The question is this. At which biaxial strain in the (111) plane does the in-plane stress of WS3 (ReO3 type) reach 1.5 GPa, within 0.3 GPa? Calculations with rev-vdW-DF2 in CP2K 2026.2 will answer it. Runs are possible at -2.4, -1.2, +1.2 and +2.4 %, and at no other setting.

A first calculation at −2.4 % yields −2.8 GPa. So far the result is too low. It is known that more stretching needs more tensile stress. The search therefore moves to −1.2 %. The value there is −1.4 GPa. A straight line through the two latest results suggests about +1.3 %. Since +1.2 % is the nearest setting, we run there. It gives 1.4 GPa. The result is close enough to 1.5 GPa. The search is complete after three runs.